In this section, the number of layers was sought at which the band gap of PbBr2 (R-3m) reached 2.40 eV to within 0.02 eV. The runs were made with rVV10 in the unnamed plane-wave code. No settings other than 1, 2, 3 and 5 layers could be used for the runs.

Starting at 2 layers, the calculation gave 2.49 eV. As the result lay above the target and the direction was not yet known, a second run was made at 1 layer. This gave 2.68 eV. Going the other way, to 3 layers, gave 2.41 eV, since the last step had led away from the target. With this value inside the tolerance, the search was complete after three runs.